Which of 14 crystals of space group P2_1/m has a formation energy of -0.52 eV/atom, within 0.05 eV/atom? The formation energy is calculated with LDA in VASP 6.6.1, one candidate at a time.

The candidates, with their known mean atomic mass:

| candidate | mean atomic mass (u) |
|---|---|
| In2TeS | 97.3 |
| Al4CoNi3Si4 | 37.9 |
| HfTiSi2 | 70.6 |
| Ti2CoCu | 54.6 |
| Mg2ZnO3 | 27.0 |
| Cu2AgSn | 88.4 |
| CuAg2Sn | 99.5 |
| Hf2GeN4 | 69.4 |
| Co3NiSi2 | 48.6 |
| TiTaSi4 | 56.9 |
| YGa2N3 | 45.1 |
| NiPdSi2 | 55.3 |
| Co3Rh | 69.9 |
| NiPdGe2 | 77.6 |

Among crystals of space group P2_1/m, those with a higher mean atomic mass have mostly had a higher formation energy in earlier results, and the choice of candidates follows this.

The first candidate is YGa2N3, with a formation energy of -0.88 eV/atom. Too low. Next is NiPdSi2, whose mean atomic mass is higher at 55.3 u, giving -0.60 eV/atom. A straight line through the last two points calls for a mean atomic mass of about 58.2 u. TiTaSi4, whose mean atomic mass is 56.9 u, comes nearest and gives -0.52 eV/atom. The value falls inside the tolerance, so the search stops with this crystal.